Which pressure gives the wanted density for BaGeO3 (cubic perovskite)

I looked for the pressure at which BaGeO3 (cubic perovskite) has a density of 7.53 g/cm³, within 0.02 g/cm³. The runs used LDA in ABINIT. Keep in mind that the settings are limited to 0, 2, 4 and 8 GPa.

The starting point was 0 GPa, which gave 7.37 g/cm³.

The value is too low. From physics, pressure raises the density. So the next run uses 4 GPa. The result is 7.53 g/cm³. This lies within the tolerance of the target. The search took two runs.